Among 12 sheets that contain tellurium, one is sought whose electron affinity equals 3.91 eV within 0.04 eV. The candidates are calculated one after the other with PBE0@PBE in GPAW 26.7.0. The structures entering these calculations were taken from an earlier relaxation with PBE+D3(BJ). The values of band gap from earlier calculations are collected in the following table.

| candidate | form | band gap (eV) |
|---|---|---|
| Bi5SbTe9 | 2 layers | 1.3 |
| WMoTe4 | single layer | 2.3 |
| Bi4Te2Se3S | 2 layers | 1.2 |
| SbAsTe2S | single layer | 1.7 |
| Bi2Te3 | 2 layers | 1.3 |
| TeI | 2 layers | 2.1 |
| Sb2Te3 | single layer | 1.8 |
| As2Te3 | 3 layers | 1.4 |
| Bi3SbTe6 | single layer | 2.0 |
| Ga4TeSe2S | 2 layers | 2.7 |
| Ga3TeSe2 | 2 layers | 2.5 |
| CdMoTeO6 | single layer | 5.5 |

The choice is guided by earlier results for sheets that contain tellurium: where the band gap is larger, the electron affinity mostly takes a smaller value.

1. For Bi3SbTe6, the first candidate, the calculation gives 3.83 eV.
2. To raise the result, the search moves to a smaller band gap: SbAsTe2S, with 1.7 eV, gives 3.59 eV.
3. The value for SbAsTe2S departs from the target, contrary to expectation from the band gap. Other factors evidently play a part. The search proceeds. Since the value is too low, a candidate with a smaller band gap is chosen, namely Bi4Te2Se3S (1.2 eV). The calculation gives 4.48 eV.
4. The last two results suggest, by a linear estimate, a band gap of about 1.5 eV. As2Te3 is closest among those left, at 1.4 eV. It yields 3.89 eV.

The search is thus complete: this crystal meets the requirement within the tolerance.